Goal of this search: a lattice parameter b of 4.43 Å for HfNb4N5 (Immm), with a tolerance of 0.01 Å. The setting varied is pressure. Calculations use CHGNet 0.3.0 in the chgnet package. We may pick from 0, 5, 10 and 15 GPa. No other setting can be run.

The first run, at 0 GPa, gives 4.45 Å. Our value is too high. Because pressure usually shortens the lattice parameters, the search moves toward 5 GPa. That run gives 4.43 Å. This is within the tolerance. The search ends.